For Pb (fcc), I searched for the pressure that sets its density to 11.650 g/cm³, within 0.030 g/cm³, using PBEsol in SIESTA 5.4.2. Only the following settings could be computed: 0, 1, 2 and 3 GPa.

The first calculation, at 1 GPa, comes out at 11.395 g/cm³. So far the value was too low. It is well established that pressure raises the density, so the next setting to try was 3 GPa, and it gave 11.854 g/cm³. Fitting a straight line to the last two runs points to about 2.1 GPa. The nearest setting, 2 GPa, gives 11.640 g/cm³. This is within the tolerance, so the search is over.